## Search for the biaxial strain in the (001) plane at which Mg2CdO3 (Immm) reaches a set density

I want to find the biaxial strain in the (001) plane at which Mg2CdO3 (Immm) has a density of 5.452 g/cm³, within 0.020 g/cm³. For this, I run PET-OMat-S+D3(BJ) calculations in UPET. The set of settings I can compute is fixed to -3, -1.5, 0, +1.5 and +3 %, and no other setting can be checked.

I begin with a run at 0 % and obtain 5.355 g/cm³.
The last run left the value too low. Given that stretching a crystal usually lowers its density, the next setting should be -3 %. With it I get 5.573 g/cm³.
The linear estimate from the last two runs is about -1.3 %. The closest setting is -1.5 %. It gives 5.465 g/cm³.
With this the target is met, and I close the search after three runs.